Finding the biaxial strain in the (001) plane that gives Ga2O3 (C2/m) a chosen volume per atom

The goal here is to find the biaxial strain in the (001) plane at which Ga2O3 (C2/m) has a volume per atom of 10.50 Å³, within 0.02 Å³. We answer this with PET-OMat-S+D3(BJ), using UPET. Calculations are available at -3, -2, -1 and 0 % and at no other settings.

At 0 %, the first run gives a value of 10.80 Å³. We know that stretching a crystal usually gives it more volume. With the current value too high, this points to -1 % as the next setting, which gives 10.65 Å³. From the last two runs, a linear estimate gives about -2.0 %. The run at -2 %, the nearest setting available, yields 10.51 Å³. Since this is close enough to 10.50 Å³, the search is complete.